Target for this search: a formation energy of -1.10 eV/atom, within 0.03 eV/atom, among 9 crystals of space group P-62m that contain platinum. The candidates are calculated one by one with PET-OMat-S in UPET.

For each candidate, the mean nearest-neighbour distance is available from earlier work and is summarised here.

| candidate | mean nearest-neighbour distance (Å) |
|---|---|
| LaPtSn | 2.973 |
| PdPtSi | 2.448 |
| Sc3Al3Ga2Pt | 2.682 |
| PdPtGe | 2.531 |
| YInPt | 2.893 |
| PdPtP | 2.383 |
| Mn2NiPtSb2 | 2.618 |
| YGaPt | 2.791 |
| YAlPt | 2.780 |

Previous results for crystals of space group P-62m that contain platinum point to an opposing tendency, namely that a larger mean nearest-neighbour distance mostly accompanies a lower formation energy. This informs the choice.

For PdPtGe, the first candidate, the calculation gave -0.49 eV/atom. As the value is too high, the search moved to a larger mean nearest-neighbour distance, choosing YInPt (2.893 Å). The calculation gave -1.02 eV/atom. Drawing a straight line through the previous two results pointed to a mean nearest-neighbour distance of about 2.948 Å. Among those left, LaPtSn (2.973 Å) was closest. Its result was -1.07 eV/atom. This identifies the crystal in question, and no further candidates were examined.